There are 14 crystals that contain germanium to choose from, and the goal is a maximum zone-centre phonon frequency without LO shift of 580.6 cm⁻¹ within 30.0 cm⁻¹. Candidates are calculated in turn with PBE in VASP.

The table below gives the known mean atomic mass of each candidate.

| candidate | mean atomic mass (u) |
|---|---|
| Na4GeCS6 (Cm) | 31 |
| GeO2 (P3_121) | 35 |
| In2SiGeO7 (Cm) | 40 |
| TiGe (NiAs type) | 60 |
| Ge2BiSbTe5 (Cm) | 124 |
| Ge3C (P3m1) | 57 |
| HfGeO4 (P-42_1m) | 53 |
| SiGe2PbO8 (Pmmm) | 42 |
| SiGe9 (R3m) | 68 |
| Fe3Ge (Cu3Au type) | 60 |
| Ti3Pt3SiGe2 (I-4m2) | 100 |
| ZrGeO4 (Cmmm) | 38 |
| HfTiGe2 (R-3m) | 93 |
| Ni3Ge (Cu3Au type) | 62 |

Among crystals that contain germanium, a higher mean atomic mass has mostly gone with a lower maximum zone-centre phonon frequency without LO shift in earlier results, so the next candidate is chosen accordingly. First up is Fe3Ge. Its maximum zone-centre phonon frequency without LO shift comes out at 273.5 cm⁻¹. The result is below the target, so I moved to a crystal with a lower mean atomic mass, namely Na4GeCS6 at 31 u. It gives 930.8 cm⁻¹. From the last two results, the linear estimate is a mean atomic mass of about 46 u. Among those left, SiGe2PbO8 is nearest with 42 u. It gives 827.7 cm⁻¹. The result is above the target, so I moved to a crystal with a higher mean atomic mass, namely Ge3C at 57 u. It gives 584.8 cm⁻¹. The value is acceptably close to 580.6 cm⁻¹, which makes this crystal the answer.